## Setting the Fermi velocity of ScB2 (P6/mmm) by varying the pressure

At which pressure does the Fermi velocity of ScB2 (P6/mmm) reach 6.28 ×10⁵ m/s, within 0.01 ×10⁵ m/s? Calculations with LDA in SIESTA 5.4.2 answer this. Runs can only be done at 0, 5, 10, 15 and 20 GPa. Nothing in between is available.

A first run at 0 GPa gives a value of 6.09 ×10⁵ m/s. Run 1 was at an end of the available range. The value was too low. The search continues on the one remaining side. Setting 5 GPa gives 6.14 ×10⁵ m/s. A straight line through the two latest runs crosses the target at about 19.0 GPa. The run at 20 GPa, nearest to this, gives 6.28 ×10⁵ m/s. That is close enough to the target of 6.28 ×10⁵ m/s, so the search stops here after three runs.

Below, the runs discussed above are listed in the sequence in which they were performed.

```
pressure (GPa),mean Fermi velocity (×10⁵ m/s)
0,6.09
5,6.14
20,6.28
```